**A target maximum zone-centre phonon frequency without LO shift among crystals of four elements**

Which of 13 crystals of four elements has a maximum zone-centre phonon frequency without LO shift of 258.73 cm⁻¹, within 20.00 cm⁻¹? The maximum zone-centre phonon frequency without LO shift is calculated for one candidate at a time with PET-MAD-S 1.6 in UPET. The table below lists the bulk modulus for each candidate. These values come from earlier calculations.

| candidate | structure | bulk modulus (GPa) |
|---|---|---|
| PdPt3Si3Ge | Pm | 157.1 |
| CsY2AsC | P4mm | 27.4 |
| MgHg2TeSe2 | Immm | 55.4 |
| Ge5SnTeSe5 | P3m1 | 29.7 |
| NaSr2SiCl | P4mm | 17.8 |
| NbVCO | P3m1 | 252.9 |
| YAl4GaN6 | Cm | 180.5 |
| ZrTiSi2Ge2 | F222 | 112.3 |
| CaZnCdSb2 | P3m1 | 44.4 |
| Zr2HfTi2N5 | I4/mmm | 224.6 |
| Zr2Ge2PBr | P4mm | 101.7 |
| La2In3Sn2Pb | Pmmm | 43.2 |
| Ca2Y2Sb2C | P-6m2 | 50.7 |

The choice is guided by earlier results for crystals of four elements. In these, the crystals with a higher bulk modulus mostly also have a higher maximum zone-centre phonon frequency without LO shift.

Starting with Zr2HfTi2N5, we obtain 591.68 cm⁻¹.

Too high. Following the rule of thumb, we pick Zr2Ge2PBr, with a lower bulk modulus of 101.7 GPa. The result is 269.63 cm⁻¹.

No further crystals need to be checked, because this result is within the tolerance. This crystal is the one that was looked for.